Finding the biaxial strain in the (100) plane at which Al3Ga2As2P3 (Cm) reaches a target density

Calculations at the GFN1-xTB level in tblite were used to locate the biaxial strain in the (100) plane at which Al3Ga2As2P3 (Cm) attains a density of 3.632 g/cm³, to within 0.010 g/cm³. Runs can be carried out only at -4.5, -3, -1.5 and 0 %, with no intermediate settings.

We began at 0 %, which yields 3.490 g/cm³. It is known that stretching a crystal usually lowers its density. As the value reached so far is too low, the search moves to the side this points to, where -1.5 % gives 3.557 g/cm³. According to a linear estimate from the last two runs, the target is reached at about -3.2 %. At -3 %, the closest available setting, we find 3.625 g/cm³. The result lies close enough to 3.632 g/cm³ to fall within the tolerance, and no further runs are needed.